Among 14 crystals that contain germanium, a crystal with a mean nearest-neighbour distance of 2.48 Å, within 0.03 Å, was sought. Candidates were calculated one after another using PBEsol in VASP 6.6.1. Each candidate is listed below with its mean atomic mass, which was known before the search.

```
candidate	mean atomic mass (u)
CaYGeH (P-6m2)	50.7
CaCdGeP2 (P6_3mc)	57.4
Si3GeSn2 (Cm)	65.7
SiGeO4 (I-4m2)	27.5
CdCu2GeS4 (I-4)	55.0
Ti2W2SiGe (P4mm)	94.0
Ge3Pb2C3 (P3m1)	83.5
GeSn4Te2S3 (Cm)	89.9
MgGeO3 (R-3c)	29.0
PdPt7Si7Ge (Pm)	108.8
Ge2Se3S (C2)	69.0
Ti2WSi2Ge4 (C2)	69.6
PdIr5SiGe2 (Amm2)	137.9
ZrNbGe2O6 (Pmm2)	42.5
```

Earlier results for crystals that contain germanium showed that those with a higher mean atomic mass mostly had a larger mean nearest-neighbour distance. This guided the choice of candidates.

For the first candidate, Ti2WSi2Ge4, the calculated mean nearest-neighbour distance was 2.58 Å. Since the last result exceeded the target, CaCdGeP2 was tried next, as its mean atomic mass of 57.4 u was lower. It gave 2.57 Å. Being too high, the value called for a crystal with a lower mean atomic mass. CaYGeH, at 50.7 u, was chosen and gave 2.48 Å. This crystal was within the tolerance of the target, and the search ended after three runs.